The question here is the biaxial strain in the (110) plane at which the in-plane stress of AlP (zinc blende) comes to 2.0 GPa, within 0.2 GPa. It is answered by calculations with r2SCAN in VASP 6.6.1. Calculations can be done at -1, -0.5, +0.5 and +1 % and at no other setting.

The first run, at -1 %, gives -1.9 GPa. It is known that more stretching needs more tensile stress. With the current value too low, the search continues at -0.5 %, which yields -1.0 GPa. A straight line through the two latest results crosses the target near +1.17 %. The closest available setting is +1 %, and it yields 1.9 GPa. This agrees with 2.0 GPa to within the tolerance, and the search is complete.

The following table gives each of these runs in order of execution.

```
strain (%),in-plane stress (GPa)
-1,-1.9
-0.5,-1.0
1,1.9
```